**Finding the biaxial strain in the (001) plane at which HfTi5Sn4 (P4/m) reaches a target density**

At which biaxial strain in the (001) plane does HfTi5Sn4 (P4/m) attain a density of 7.408 g/cm³ within 0.010 g/cm³? I address this question with r2SCAN in VASP. Calculations were feasible at -0.75, 0, +0.75 and +1.5 % and at no other setting.

I start at 0 % and obtain 7.498 g/cm³. At this point my result was too high. It is known that stretching a crystal usually lowers its density, so the next setting I chose was +1.5 %, and it yielded 7.383 g/cm³. Since the results at 0 % and +1.5 % bracket the target, I choose +0.75 %, between them, and obtain 7.444 g/cm³. I end this search without a suitable setting. The target of 7.408 g/cm³ falls between the results of the neighbouring settings +0.75 % and +1.5 %, and both lie outside the tolerance. The better of them is +1.5 %, giving 7.383 g/cm³. A straight-line estimate between them puts the target near +1.19 %.